For Sc2In2P3F3 (C2), the strain along [010] under uniaxial stress giving a volume per atom of 19.96 Å³ within 0.01 Å³ is sought by calculation (PBEsol, GPAW). Available settings for the runs: -3, -1.5, 0, +1.5 and +3 %. No other values can be run.

At 0 % the first run gives 19.93 Å³. The value is too low. Stretching a crystal usually gives it more volume, so the search moves to +1.5 %, which gives 19.96 Å³. That meets the target 19.96 Å³ within tolerance. Search stopped after two runs.